# Strain along [110] under uniaxial stress and the volume per atom of LaMgHg2 (Heusler)

The aim is to find the strain along [110] under uniaxial stress for which LaMgHg2 (Heusler) has a volume per atom of 25.850 Å³, to within 0.010 Å³. Calculations with PET-OMat-S, carried out in UPET, serve this purpose. Results can be obtained at -1, 0, +1 and +2 %, and at no other settings.

At 0 %, the first run produces a value of 25.701 Å³. The result so far is too low. The relation that stretching a crystal usually gives it more volume determines the side on which the search continues, and the calculation at +2 % yields 25.845 Å³. The target is thereby reached within the tolerance, and the search closes after two runs.